The share of As replaced by P at which GaAlAs2 (P-4m2) attains a prescribed Poisson's ratio

Calculations with GFN1-xTB, carried out in tblite, are used to find the share of As replaced by P at which GaAlAs2 (P-4m2) has a Poisson's ratio of 0.289, to within 0.002. At settings other than 0, 25, 50 and 75 %, no runs could be done.

The calculation at 50 % serves as a starting point and gives 0.279. As the value is too low and its dependence on the setting is not yet known, a second calculation is performed at 75 %. It yields 0.261. By a linear estimate based on the last two runs, the target lies at about 36 %. The next run is therefore at 25 %, with the result 0.288. With this value the tolerance is met, and the search is complete.